We're looking among 14 crystals that contain iron for one with a net spin moment per atom of 1.7 μB, to within 0.1 μB. We work through them one by one, using PBEsol in VASP.

Let's start from what we have: the density of states near the Fermi level of every candidate, known from earlier calculations.

```
candidate             DOS within 0.2 eV of the Fermi level (states/eV per atom)
Mn2Fe2Co (C2/m)                                                            1.38
MnFe5Co2Ni2 (P4/mmm)                                                       1.23
Fe4Ni (C2/m)                                                               1.13
LiFeSe2 (R-3m)                                                             0.94
Ga2FeS4 (P-42m)                                                            0.30
Fe3Pb2 (R-3m)                                                              0.61
Sr2ZrFeO6 (Fm-3m)                                                          0.36
FeIrTeC (Pmn2_1)                                                           0.60
CrAl2FeGe2 (P-4m2)                                                         0.44
TiFeCoNi (Pmm2)                                                            0.94
BaFeO3 (P6_3/mmc)                                                          0.30
MnFe2Pt (I4/mmm)                                                           0.88
Fe2Ni2N (P4/mmm)                                                           0.99
SmFe2Pb2 (I4/mmm)                                                          2.44
```

Earlier results for crystals that contain iron show that those with a higher density of states near the Fermi level mostly have a larger net spin moment per atom. We can use that to guide the choice. The first candidate is TiFeCoNi, which gives 0.8 μB. Too low. Next is Mn2Fe2Co, whose density of states near the Fermi level is higher at 1.38 states/eV per atom, and it gives 1.6 μB. So the search stops here: this crystal is the one, found after two runs.